# Crystals that contain nitrogen: selection of a crystal with a given minimum direct gap

The aim is to identify which of 13 crystals that contain nitrogen has a minimum direct gap of 4.6 eV, within 0.1 eV. The minimum direct gap is calculated for one candidate at a time with mBJ in VASP. Prior to these calculations, the structures had been relaxed using PBEsol. Known values of the mean atomic mass for all candidates are given in the following table.

| candidate | structure | mean atomic mass (u) |
|---|---|---|
| YSc2Ga2N5 | R-3m | 38.83 |
| Sc4InN5 | C2/m | 36.47 |
| ScGaN2 | R-3m | 35.67 |
| Sc3AlGaN5 | Cm | 30.16 |
| GaAlN2 | R-3m | 31.18 |
| ScAl2In3N6 | P3m1 | 43.95 |
| Si2Ge3PbN8 | C2 | 42.38 |
| AlIn3N4 | P3m1 | 53.43 |
| HfSi2N4 | P2_1/m | 41.53 |
| AlGa5N6 | Cm | 38.30 |
| ScAlB2N4 | Pm | 18.70 |
| Si3GeSeN4O | P1 | 30.79 |
| AlGaIn2N4 | I-4 | 47.80 |

The choice of candidates is guided by earlier results for crystals that contain nitrogen, in which a higher mean atomic mass mostly goes with a smaller minimum direct gap.

GaAlN2 was calculated first and yielded 4.2 eV.

As the last result is too low, Si3GeSeN4O, with a lower mean atomic mass (30.79 u), was calculated next and gave 4.6 eV.

The result lies within the tolerance, and the crystal is taken as the one that was looked for.